Goal: a band gap of 2.359 eV for GaSe (single layer), within 0.007 eV, by adjusting the strain along a shortest lattice vector under uniaxial stress. Calculations: r2SCAN, GPAW. The only settings available for runs are 0, +0.5, +1 and +1.5 %.

Starting at 0 %, I get 2.503 eV. Since the starting setting was already an extreme one and the result was too high, I could only move in one direction. The next run, with +0.5 %, gives 2.454 eV. A straight line through the last two runs reaches the target at about +1.47 %. The nearest setting available is +1.5 %, which gives 2.355 eV. That is close enough to 2.359 eV, so I ended the search here.

The table below lists every run from this page in the order they were done.

```
strain (%)  band gap (eV)
0                   2.503
0.5                 2.454
1.5                 2.355
```